For TaNb5C3N3 (Cm), the strain along [100] under uniaxial stress is sought at which the volume per atom equals 10.699 Å³ to within 0.009 Å³. The calculations use PBEsol in the unnamed plane-wave code. Calculations are possible at -3, -2, -1 and 0 % and at no other settings.

A first run is made at 0 %. It gives 10.774 Å³. As stretching a crystal usually gives it more volume, and the present result is too high, the setting -1 % lies on the appropriate side. Its run gives 10.725 Å³.

The last two runs, joined by a straight line, point to about -1.5 %. At -2 %, the nearest setting available, the result is 10.678 Å³. Result: no setting found. The target (10.699 Å³) lies between the values from -2 % and -1 %, two neighbouring settings, and both miss the tolerance. The closest value is 10.678 Å³, from -2 %. A linear estimate between them gives about -1.6 %.

The following table gives every run described so far, in order of execution.

\begin{tabular}{lr}
\hline
strain (\%) & volume per atom (Å³) \\
\hline
0 & 10.774 \\
-1 & 10.725 \\
-2 & 10.678 \\
\hline
\end{tabular}